**Crystals that contain tungsten: finding a match for a target volume per atom**

The question is which of 16 crystals that contain tungsten reaches a volume per atom of 21.5 Å³, give or take 0.4 Å³. Each candidate gets its own PET-OMAD-S+D3(BJ) calculation in UPET.

We start from the mean atomic mass of each candidate, which is already known:

| candidate | mean atomic mass (u) |
|---|---|
| WTeS (Cm) | 114 |
| MgWO4 (P2/c) | 45 |
| W2Mo2SeS7 (Pm) | 72 |
| WO2 (R3m) | 72 |
| WMoSe2S2 (Cm) | 84 |
| W4Se7S (P3m1) | 110 |
| W2Se3S (Cm) | 106 |
| W2Mo2TeSe7 (Pm) | 103 |
| W3MoSe2S6 (Cm) | 83 |
| TiWO5 (Pmm2) | 45 |
| WTeS (P-3m1) | 114 |
| WMoSe4 (Pmma) | 99 |
| W2Mo2Se5S3 (P3m1) | 88 |
| BaSrZnWO6 (F-43m) | 57 |
| W3SeS5 (Cm) | 88 |
| WMoTe3S (Pmn2_1) | 116 |

Earlier results for crystals that contain tungsten show that those with a higher mean atomic mass mostly have a larger volume per atom. We can use that to guide the choice.

Starting with WTeS (P-3m1), the result is 19.6 Å³.

Since the result is below the target, we pick WMoTe3S with its higher mean atomic mass of 116 u. That gives 21.5 Å³.

This one meets the target of 21.5 Å³ within the tolerance, which makes it the crystal we were after.